### Searching crystals of space group P-3m1 for a given minimum direct gap

The minimum direct gap is to be 4.709 eV, within 0.100 eV, for one of 11 crystals of space group P-3m1. Candidates are calculated singly with optB86b-vdW, using VASP. For reference, earlier calculations provide the mean nearest-neighbour distance of every candidate:

```
candidate   mean nearest-neighbour distance (Å)
WMoSe4                                   2.5402
Ba3MgNb2O9                               2.1660
Pb3Se2S                                  3.0326
La2SO2                                   2.5398
Ge2Sb2Te5                                3.0027
Hf3Se2S4                                 2.5718
BeS                                      2.0912
Li2InRhO4                                1.8648
WMoS4                                    2.4114
WMoTe4                                   2.7311
Sb2Te3                                   3.0489
```

For crystals of space group P-3m1, earlier results show the minimum direct gap is mostly smaller where the mean nearest-neighbour distance is larger. That points the way. Starting with La2SO2, the calculated minimum direct gap is 3.165 eV. Below target, so the next candidate has a smaller mean nearest-neighbour distance. This is BeS, at 2.0912 Å, giving 4.741 eV. That matches the target within the tolerance, and the search is complete after two runs.